# Picking a crystal by minimum direct gap among crystals of three elements

I wanted one of 10 crystals of three elements with a minimum direct gap of 2.54 eV, within 0.10 eV. The candidates were calculated one by one with rSCAN in VASP 6.6.1. The crystal structures were relaxed beforehand with a different method, PBE.

The table lists the mean atomic mass of each candidate, which was known beforehand:

```
candidate,structure,mean atomic mass (u)
MgZnTe2,P-4m2,86.2
ZrHfO4,Pc,55.6
ScNbO4,P-4m2,33.6
TiSiO4,P6_3mc,23.3
HfSnO4,P-4m2,60.2
NbBO4,I4_1/amd,28.0
SnPbO3,cubic perovskite,74.8
ScGaO3,P6_3/mmc,32.5
MgZn5Te6,Cm,93.1
Mg2GeSe3,P-3m1,59.7
```

Earlier results for crystals of three elements show that a higher mean atomic mass mostly goes with a smaller minimum direct gap, so that's a useful guide for picking the next candidate. I started with NbBO4, which gives 2.96 eV. Too high. Moving to a higher mean atomic mass, the next candidate is ScNbO4 (33.6 u), which gives 2.49 eV. It's within the tolerance, so this is the one. Total: two runs.